We search 10 crystals with the cubic perovskite structure for a lattice parameter a of 4.2849 Å, allowing 0.0200 Å. One candidate at a time is calculated with PBE in Quantum ESPRESSO 7.5. The following table gives the known mean atomic mass for every candidate.

| candidate | mean atomic mass (u) |
|---|---|
| AlInO3 | 37.96 |
| MgTiO3 | 24.03 |
| SrFeO3 | 38.29 |
| MgHfO3 | 50.16 |
| YVO3 | 37.57 |
| SrTiO3 | 36.70 |
| CsPbF3 | 79.42 |
| MgZrO3 | 32.71 |
| SrPbO3 | 68.56 |
| CaHfO3 | 53.31 |

Among crystals with the cubic perovskite structure, a higher mean atomic mass mostly goes with a larger lattice parameter a, as earlier results show. The search uses this to pick candidates.

1. We start with CsPbF3 and obtain 4.9031 Å.
2. Too high, so we move to a lower mean atomic mass. For MgHfO3, with 50.16 u, the result is 4.0707 Å.
3. A straight line through the last two points reaches the target at a mean atomic mass near 57.69 u. Closest among the rest is CaHfO3, with 53.31 u, giving 4.1015 Å.
4. Below the target: the next choice is SrPbO3, with a higher mean atomic mass of 68.56 u, giving 4.2837 Å.

This is the crystal sought. It was found after four runs.